Finding the right biaxial strain in the (001) plane for a chosen volume per atom in ZnGeN2 (Pna2_1)

For ZnGeN2 (Pna2_1), the aim is a volume per atom of 12.1 Å³, within 0.1 Å³. The question is what biaxial strain in the (001) plane gets there, and PET-OMat-S calculations in UPET answer it. The calculations can only be run at a fixed set of settings: -3, -1.5, 0, +1.5 and +3 %.

At 0 %, the starting point, the result is 11.7 Å³.
It is well established that stretching a crystal usually gives it more volume. Given that the current value is too low, +1.5 % is the natural next choice, and it yields 12.0 Å³.
Close enough: the search is complete.